## How the change in volume per atom of Sb2TeS2 (I4/mmm) depends on pressure

At what pressure does the change in volume per atom of Sb2TeS2 (I4/mmm) come to -6.682 %, to within 0.400 %? I looked for it with PBE, run in GPAW 26.7.0. At the moment the only settings I can compute are 1.5, 3, 4.5 and 6 GPa.

I started at 6 GPa. That gives -9.294 %.
My first run sat at the very end of the available settings. Its value came out too low. So the search can only move in one direction. I ran 3 GPa next. The result is -5.355 %.
A linear estimate through the last two runs points to about 4.0 GPa. 4.5 GPa is the nearest setting available, and it gives -7.448 %.
No setting meets the tolerance. 3 GPa and 4.5 GPa are neighbours, and the target of -6.682 % falls between their results. Both miss it by too much. The nearest is 4.5 GPa at -7.448 %. Interpolating linearly, the target would be reached near 4.0 GPa.